Here the goal is a mean nearest-neighbour distance of 2.5550 Å, to within 0.0300 Å, and the candidates are 14 crystals that contain lead. Using PBEsol in VASP 6.6.1, we calculate them one at a time. Each candidate's mean atomic mass is known in advance, as the table shows:

| candidate | structure | mean atomic mass (u) |
|---|---|---|
| CdPbTe2 | R3m | 143.70 |
| GePbTe2 | Pm | 133.76 |
| Pb7Bi4Se13 | C2/m | 138.04 |
| HfNbPb2O6 | I4mm | 78.18 |
| Si3Ge4Pb | Pmm2 | 72.75 |
| Si3Ge2PbC2 | Pmm2 | 57.59 |
| Ge2Pb3Se5 | R-3m | 116.17 |
| SnPb3Se4 | Pm-3m | 132.02 |
| Sr2HfPbO6 | Amm2 | 65.69 |
| ZnPbSbP | Pmm2 | 106.33 |
| LuPb2AsS6 | P4/mmm | 85.67 |
| Cd2PbSe3 | P3m1 | 111.49 |
| La2GePbO6 | P4/mmm | 65.36 |
| BePbS2 | P3m1 | 70.08 |

For crystals that contain lead, earlier results show that mean atomic mass and mean nearest-neighbour distance tend to rise together: a higher mean atomic mass mostly means a larger mean nearest-neighbour distance. We use this to pick the next candidate.

The search begins with CdPbTe2, giving 2.8841 Å. The result is above the target, so we turn to a crystal with a lower mean atomic mass, namely Cd2PbSe3 (111.49 u), which gives 2.6839 Å. A linear estimate from the last two results points to a mean atomic mass near 90.75 u. Of those still untested, LuPb2AsS6 is closest at 85.67 u, and it comes out at 2.5755 Å. With 2.5755 Å, LuPb2AsS6 is within range of 2.5550 Å, and the search ends after three runs.